At which share of F replaced by Br does RbF (rock salt) have a Young's modulus of 29.41 GPa? A deviation of up to 1.00 GPa is accepted. The search uses PET-OMAD-S calculations run in UPET. The set of accessible settings is limited to 0, 25, 75 and 100 %.

At 75 %, the first run gives 21.08 GPa. This value is too low. One run does not show which way to go. A second run is therefore made at 25 %. It gives 29.24 GPa. This lies within the tolerance. The search ends after two runs.